## Finding the share of Se replaced by S that gives TaMoSe4 (single layer) a target lattice parameter a

The target here is a lattice parameter a of 3.22 Å for TaMoSe4 (single layer), accepted within 0.01 Å. Runs at different values of the share of Se replaced by S are calculated with LDA in VASP 6.6.1 until one meets it. Calculations are possible at 0, 25, 50, 75 and 100 %. Settings in between these values are not covered.

At 50 %, the first calculation gives 3.28 Å.

The value is too high. Since one run alone does not tell which direction lowers it, a second run follows at 0 %, giving 3.33 Å.

The last step went the wrong way, so the next run is at 75 %, on the other side. It gives 3.25 Å.

The last step went the right way but not far enough, so the next run is at 100 %, further on. It gives 3.22 Å.

That is close enough to the target of 3.22 Å, and the search stops after four runs.